Target: a Young's modulus of 73 GPa for In4As3P (Pmm2), to within 1 GPa. Variable: share of In replaced by Al. Calculations: PET-OMAD-S, UPET. Calculations are available only at 0, 25, 50, 75 and 100 %.

The first run, at 50 %, gives 77 GPa.

This is too high. The direction of the dependence is not yet known, so a second run is made at 75 %. It gives 86 GPa.

The change went against the target, so the next setting, 0 %, lies on the other side. It gives 69 GPa.

A straight line through the last two runs reaches the target at about 18 %. The nearest available setting is 25 %, which gives 73 GPa.

This is within the tolerance of the target, and the search ends.